Crystals of space group P-3m1: a search on minimum direct gap

Question: which of 13 crystals of space group P-3m1 has a minimum direct gap of 1.81 eV, within 0.10 eV? We calculate the minimum direct gap one candidate at a time, using optB86b-vdW in VASP. All calculations start from structures relaxed with PBEsol.

The table below gives the known mean atomic mass of each candidate.

```
candidate    mean atomic mass (u)
Rb4HfPtBr12                  93.0
Mg2SnO4                      33.0
Rb4TiPtBr12                  85.8
Rb4ZrPtBr12                  88.2
Sr3As2                       82.5
Rb4PtSnBr12                  89.7
Ce2HfO6                      61.6
Mg2TiO4                      22.9
Ce2TiO6                      47.1
Mg2SiO4                      20.1
Mg2GeO4                      26.5
Ce2ZrO6                      51.9
AlGaCu2O4                    36.0
```

We pick candidates using earlier results for crystals of space group P-3m1. In that group, a higher mean atomic mass mostly means a smaller minimum direct gap.

Candidate 1 is Rb4ZrPtBr12. It gives 1.43 eV. The result is below the target. The next candidate should have a lower mean atomic mass. We take Sr3As2, whose mean atomic mass is 82.5 u, and get 0.80 eV. The result for Sr3As2 does not follow the trend. The mean atomic mass is not the only thing that counts. Since the value is too low, we look for a lower mean atomic mass. Ce2HfO6 has 61.6 u. It gives 1.72 eV. This crystal meets the target of 1.81 eV within the tolerance. We stop here, after three runs.